Among 12 crystals of space group P3m1, one with an elastic constant C12 of 41.2 GPa, within 6.0 GPa, is sought. Calculations with MACE-MPA-0 in MACE are run one candidate at a time. Earlier calculations report the volume per atom for all candidates. The values are collected in the following table.

```
candidate,volume per atom (Å³)
Zn3HgO4,13.715
CoPtMo2,14.438
CoPdPt,14.340
CaZn5O6,13.292
CoNi3PtGe,12.253
La2YScO6,14.481
Ti4W3MoC4N4,10.117
In2Co3Cu3Ag3Pd,16.714
AuPd2SnSb,20.293
GaIn2Sb2As,31.917
Zn5CdSe3S3,22.960
Si11Sn,21.647
```

We choose candidates using a trend in earlier results for crystals of space group P3m1. In these, the elastic constant C12 is mostly lower when the volume per atom is larger.

First, La2YScO6 is calculated. The result is 167.2 GPa. This is too high, so the next candidate has a larger volume per atom: Zn5CdSe3S3, with 22.960 Å³. It gives 39.7 GPa. This is the crystal we were looking for. No more candidates are needed.